Calculations with PBEsol in SIESTA 5.4.2 are used to locate the pressure at which Cd2TeSe (P3m1) has a band gap of 0.388 eV, within 0.010 eV. Calculations are available only at 0, 2, 4 and 8 GPa.

A first calculation at 0 GPa yields 0.253 eV. A value that is too low at the extreme setting of the range leaves only one direction open. The search continued with 2 GPa and obtained 0.326 eV. A straight line through the previous two results crosses the target at about 3.7 GPa. Taking the nearest available setting, 4 GPa, yields 0.387 eV. The run at 4 GPa gives 0.387 eV, which meets the target of 0.388 eV. The search took three runs.

The table that follows gives each run from the preceding description in chronological order.

| pressure (GPa) | band gap (eV) |
|---|---|
| 0 | 0.253 |
| 2 | 0.326 |
| 4 | 0.387 |